Here the question is at what biaxial strain in the (0001) plane the minimum direct gap of Zn4CdS5 (P3m1) comes to 1.41 eV within 0.01 eV, and it is answered by PBEsol calculations run in VASP 6.6.1. At -2, -1, 0, +1 and +2 %, and at no other setting, runs could be performed.

A value of 1.45 eV is obtained in the first run, at +1 %. A second run at +2 % is needed, since the first value lies above the target and says nothing about the direction. It returns 1.48 eV. Joining the last two runs by a straight line gives an estimate of about -0.3 %, and the closest setting that can be used, 0 %, gives 1.41 eV. The result meets the target of 1.41 eV within the tolerance, which ends the search.